Identification of a crystal with a specified minimum direct gap among crystals that contain sulfur

Calculations with PBE in GPAW were run one candidate at a time to find which of 9 crystals that contain sulfur gives a minimum direct gap of 0.33 eV within 0.07 eV. All calculations used structures previously relaxed at the PBEsol level.

The table below gives the known mean atomic mass for every candidate.

| candidate | structure | mean atomic mass (u) |
|---|---|---|
| GaInTeS | Pmn2_1 | 86.1 |
| Zn2CdTeS2 | P3m1 | 72.5 |
| Rb2S | Pnma | 67.7 |
| MgPbS2 | P3m1 | 73.9 |
| Nb2B2SO7 | Cm | 29.3 |
| Na3AsS3 | R3c | 34.3 |
| Cd4TeSeS2 | Pm | 90.0 |
| GeSnS4 | I-4 | 53.3 |
| HgPb5Te5S | Cm | 158.9 |

Previous results for crystals that contain sulfur had shown that a higher mean atomic mass was mostly accompanied by a smaller minimum direct gap, and the next pick was based on this. The initial candidate, GaInTeS, yielded a minimum direct gap of 1.05 eV. To bring the value down, a higher mean atomic mass was needed. Cd4TeSeS2, at 90.0 u, was calculated and returned 0.32 eV. This crystal matched the requirement, and the search ended after two runs.